# Selecting one of the crystals of space group R3m by its elastic constant C44

The question is which of the 9 crystals of space group R3m reaches an elastic constant C44 of 37.94 GPa within 4.00 GPa. Each candidate gets its own calculation with PBE in the unnamed plane-wave code.

Earlier calculations provide the volume per atom of every candidate. The table shows them.

```
candidate   volume per atom (Å³)
GaIn4Sb5                  35.234
Be3HgTe2S2                21.533
Al4GaAs4P                 22.984
YSc3AlN5                  11.521
Ge2SnN4                   11.422
TaAu3Se3S                 28.412
YSc3GaN5                  11.770
YSc3InN5                  12.434
B4P3N                     10.379
```

In crystals of space group R3m, volume per atom and elastic constant C44 mostly move in opposite directions, according to earlier results. So a larger volume per atom points to a lower elastic constant C44. This guides the choice. The search starts with TaAu3Se3S. The result is 19.18 GPa. The result lies below the target. Next is Al4GaAs4P, with a smaller volume per atom of 22.984 Å³. It gives 36.67 GPa. This is the crystal that was sought. The search ends.